### Which number of layers gives the wanted band gap for HgI2 (P4_2/nmc)

Question: at which number of layers does the band gap of HgI2 (P4_2/nmc) come to 1.83 eV, within 0.03 eV? I answer it with PBE+D3(BJ) calculations in Quantum ESPRESSO. The available settings are 1, 2, 3 and 5 layers, and nothing in between.

First run, at 3 layers: 1.28 eV. Too low, direction unknown. I try 5 layers and get 1.15 eV. The last step moved away from the target. So I try 2 layers, on the other side. Result: 1.41 eV. Still short of the target. I move further, to 1 layer: 1.84 eV. That meets the target of 1.83 eV, and I end the search.